Searching crystals that contain chlorine for a crystal with the density I need

The search covers 11 crystals that contain chlorine, looking for a density of 3.740 g/cm³ within 0.050 g/cm³, and each candidate is calculated individually with PBE in Quantum ESPRESSO 7.5.

The table below gives the mean atomic mass of each candidate, which is already available.

```
candidate,structure,mean atomic mass (u)
PbClF,P6_3/mmc,87.2
SrMgCl4,P4/mmm,42.3
Cs4Br3Cl,Cmmm,100.9
Cs2LiLuCl6,Fm-3m,66.0
NaAgCl2,R-3m,50.4
CsPbCl3,Amm2,89.3
SrHCl,P4/nmm,41.4
MgZnCl4,Cmmm,38.6
Mg2SnPCl3,P4/mmm,43.5
YAg2AuCl6,Fm-3m,71.4
MgCl2,rutile,31.7
```

For crystals that contain chlorine, earlier results show that the density is mostly higher where the mean atomic mass is higher, so the search follows that trend. The search begins with SrMgCl4, for which the density is 2.779 g/cm³. Being too low, this calls for a candidate with a mean atomic mass that is higher. Cs2LiLuCl6, at 66.0 u, gives 3.763 g/cm³. That matches the target of 3.740 g/cm³, and the search ends after two runs.